Target: a formation energy of -2.4873 eV/atom, within 0.1000 eV/atom, among 13 crystals of 5 elements. Candidates are computed in turn with PBEsol in VASP.

From earlier calculations, the candidates have the following mean nearest-neighbour distances:

\begin{tabular}{lrr}
\hline
candidate & structure & mean nearest-neighbour distance (Å) \\
\hline
SrHfSnPbO6 & P4/mmm & 2.20 \\
LaScAlBiO6 & P4/n & 2.02 \\
Cs2Y2Hg2Se5S & Amm2 & 2.80 \\
Zn2SnPbSb2As2 & Ama2 & 2.55 \\
ZnCd3TeSe2S & Amm2 & 2.55 \\
Ba4HfNb2SnO12 & P4/mmm & 2.22 \\
AlGaIn3As2P3 & Pm & 2.47 \\
Sn5PbTeSe2S3 & Cm & 2.89 \\
Sc4AlGaIn2N8 & Fmm2 & 2.17 \\
SrMgZrHfO6 & Pmm2 & 2.08 \\
Ca6As2IBr3Cl2 & Pmm2 & 2.87 \\
CaZrNbPbO6 & F-43m & 2.18 \\
Ti2Ta4NbVB8 & C2/m & 2.23 \\
\hline
\end{tabular}

Earlier results for crystals of 5 elements show that a larger mean nearest-neighbour distance mostly goes with a higher formation energy, which guides the choice.

The first candidate, Zn2SnPbSb2As2, gives 0.0131 eV/atom. This is too high. The next candidate should have a smaller mean nearest-neighbour distance. SrMgZrHfO6, at 2.08 Å, gives -3.1829 eV/atom. The linear estimate from the last two results is a mean nearest-neighbour distance of about 2.18 Å. The closest remaining candidate is CaZrNbPbO6, at 2.18 Å: -2.6667 eV/atom. Linear estimate: a mean nearest-neighbour distance of about 2.21 Å. Nearest remaining candidate SrHfSnPbO6 (2.20 Å), result -2.4730 eV/atom. This crystal fits the target, so the search stops here.